This workflow looks for the biaxial strain in the (0001) plane that brings the mean nearest-neighbour distance of Zn3SeS2 (P3m1) to 2.369 Å, allowing a deviation of 0.001 Å, and answers the question with Stillinger-Weber calculations in LAMMPS. Runs are possible only at the following settings: 0, +1.2, +2.4 and +3.6 %.

A first calculation at 0 % yields 2.365 Å. The value obtained so far is too low. Because stretching a crystal usually moves its atoms apart, the search moves to +2.4 %, which gives 2.374 Å.

A linear estimate based on the last two runs gives about +1.1 %, and the run at the nearest available setting, +1.2 %, results in 2.369 Å. Since the result falls inside the tolerance, the search is complete after three runs.

The table below lists every run described above, in the order in which it was made.

```
strain (%)  mean nearest-neighbour distance (Å)
0                                         2.365
2.4                                       2.374
1.2                                       2.369
```